**The biaxial strain in the (0001) plane at which HgZnTe2 (R3m) has the wanted volume per atom**

Which biaxial strain in the (0001) plane puts the volume per atom of HgZnTe2 (R3m) at 34.006 Å³, within 0.090 Å³? Calculations with PBE in VASP settle it. Runs are only available at -2, -1, 0, +1 and +2 %.

Starting at +1 %: 33.531 Å³. The value is too low, and since stretching a crystal usually gives it more volume, the next run uses +2 %. It gives 33.989 Å³. That meets the target of 34.006 Å³ within the tolerance, so no further runs are needed.